For KCu4Se3 (P4/mmm), I searched for the strain along [100] under uniaxial stress that brings the volume per atom to 19.00 Å³ ± 0.01 Å³. All runs used PBEsol in GPAW. My runs are restricted to a fixed set of settings, namely -1.2, 0, +1.2 and +2.4 %.

I began with a run at +1.2 %, which gave 18.92 Å³. So far the result is too low. It is known that stretching a crystal usually gives it more volume. On that basis I continued with +2.4 %, which gave 19.00 Å³. The result lies within the tolerance of the target, so no further runs are needed.